# Search for a target density among crystals of space group P-4m2

Question: which of the 13 crystals of space group P-4m2 has a density of 8.356 g/cm³, within 0.300 g/cm³? I calculate the density with PET-OMat-S in UPET, one candidate at a time.

For all candidates the mean atomic mass is known beforehand, as listed here:

```
candidate	mean atomic mass (u)
FeCo3Ni3Pt	75
Li2AlGaGe2	43
MgMnS2	36
Co3Ni3Ru2	69
HfNbO4	56
Mg2CdAs2	62
Nb5MnGe2	83
MgZnO2	30
Hf2NiPtGe2	126
YTaO4	56
Co2CuAuAs2	88
HfGe2Sn	111
Ta6AlPt	163
```

My choice follows earlier results for crystals of space group P-4m2, in which a higher mean atomic mass mostly came with a higher density.

I start with Co2CuAuAs2: 10.046 g/cm³. Above target, so I go to Co3Ni3Ru2, with a lower mean atomic mass of 69 u, and get 9.868 g/cm³. The result is too high. Next is HfNbO4, with a mean atomic mass of 56 u, which is lower. It gives 8.345 g/cm³. This is the crystal sought. Search finished after three runs.